Which pressure gives LuYAl2O6 (P4/mmm) the volume per atom we want

Here's the question. At what pressure does the volume per atom of LuYAl2O6 (P4/mmm) reach 9.81 Å³, within 0.03 Å³? We answer it with MACE-MPA-0 calculations in MACE. The choices are 0, 4, 8 and 16 GPa. Those are the only settings we can run.

The first run is at 8 GPa, and it gives 9.64 Å³. The last value was too low. We know pressure lowers the volume per atom. That tells us the side to search. 0 GPa is next, and it gives 10.00 Å³. The straight line through the last two results reaches the target near 4.2 GPa. So next is 4 GPa, the closest we have. That gives 9.81 Å³. That is inside the tolerance. We end the search after three runs.